At what share of S replaced by Se does the volume per atom of ZrS2 (CdI2 type) come to 24.82 Å³, within 0.20 Å³? Calculations with rev-vdW-DF2 in CP2K answer this. Results are available solely for 0, 25, 50, 75 and 100 %.

Initially, at 50 %, the value is 24.11 Å³. To learn which way raises the value, which is too low, a second run at 100 % follows, with 25.65 Å³. A straight line through the last two runs reaches the target at about 73 %, and the nearest available setting, 75 %, gives 24.91 Å³. This meets the target of 24.82 Å³: at 75 % the value is 24.91 Å³, after three runs.